# Setting the volume per atom of SiGeO4 (Cmmm) through adjustment of the biaxial strain in the (001) plane

The question addressed here is which biaxial strain in the (001) plane gives SiGeO4 (Cmmm) a volume per atom of 8.46 Å³, to within 0.03 Å³. Runs are carried out with PBEsol in the unnamed plane-wave code. The available runs are restricted to -1.5, 0, +1.5 and +3 %.

Starting at 0 % yields 8.62 Å³.

The value so far is too high. Since stretching a crystal usually gives it more volume, the next setting lies on the side this indicates, and -1.5 % gives 8.44 Å³.

This is within tolerance of the target, so the search ends here.